## The band gap of crystals that contain carbon: locating a chosen value

Among 12 crystals that contain carbon, the aim is to find one with a band gap of 6.55 eV, within 0.20 eV, by calculating the band gap with r2SCAN+D3(BJ) in the unnamed plane-wave code for one candidate after another. The following table gives the known mean atomic mass of each candidate.

```
candidate,structure,mean atomic mass (u)
SiH9C3Cl,P2_1/m,7.76
NbMo3C2N2,P3m1,54.10
H7C14N2Cl,P-1,9.94
Ti3CN2,P-3m1,30.60
CSO,R3m,20.02
H2C8SNF3,P-1,13.41
Te3H8C16,P2_12_12_1,21.59
Hf3CN2,P-3m1,95.92
Nb5CN4,R-3m,53.26
Ag2CO3,P2_1/m,45.96
H3C4O,P2_1/c,8.38
SiC,zinc blende,20.05
```

For crystals that contain carbon, earlier results indicate that the band gap is mostly smaller where the mean atomic mass is higher. The search uses this as a guide.

The search starts with H2C8SNF3, which gives 2.38 eV. Too low a result calls for a lower mean atomic mass, and H3C4O, with 8.38 u, gives 2.93 eV. That is too low, so a crystal with a lower mean atomic mass comes next: SiH9C3Cl, whose mean atomic mass is 7.76 u. It gives 6.47 eV. Since this is within the tolerance of the target value, this crystal is the one that was looked for, found after three runs.